The aim here is to find the pressure at which Hf2SiC (Pmmn) attains a mean nearest-neighbour distance of 2.351 Å, to within 0.002 Å. The answer comes from calculations with PBE, run in the unnamed code. Calculations are available only at the following settings: 0, 3, 6 and 12 GPa.

The first run, at 12 GPa, gives 2.308 Å. It is well established that pressure usually brings the atoms closer together. As the current result was too low, the setting 6 GPa was the sensible next choice, and it returned 2.328 Å.

The two latest results, joined by a straight line, suggest about -0.9 GPa. At 0 GPa, the closest available value, the calculation gives 2.350 Å. The value is acceptably close to 2.351 Å, and no further runs are required.